We want the ionisation energy of Ca2ZrSnS6 (P2_1/c) to come to 5.59 eV, within 0.04 eV, by changing the thickness of a film with (010) faces. Calculations with r2SCAN in VASP show when it does. The crystal structures were relaxed beforehand with another method, PBEsol. The choice is limited to 3.5, 7, 10.5 and 14 Å, the only settings at which runs can be made.

Start with 10.5 Å: the result is 6.31 eV. That is too high, and one run does not show which way to go, so we try 14 Å. It gives 6.33 eV. That step went the wrong way, so we try 3.5 Å, on the other side. It gives 5.59 eV. The result is within the tolerance, so no more runs are needed. The search took three runs.

All runs described so far are collected in the following table in the order of calculation.

| thickness (Å) | ionisation energy (eV) |
|---|---|
| 10.5 | 6.31 |
| 14 | 6.33 |
| 3.5 | 5.59 |